This section locates the biaxial strain in the (0001) plane at which the calculated mean nearest-neighbour distance of ScAlN2 (P3m1) equals 1.9585 Å, within 0.0010 Å. All runs use PBE in VASP 6.6.1. Calculations are available only at -3, -1.5, 0, +1.5 and +3 %.

At 0 %, the initial calculation yields 1.9525 Å.

+1.5 % is chosen next because the value is too low and stretching a crystal usually moves its atoms apart. This run gives 1.9589 Å. This lies within the tolerance, and the search ends after two runs.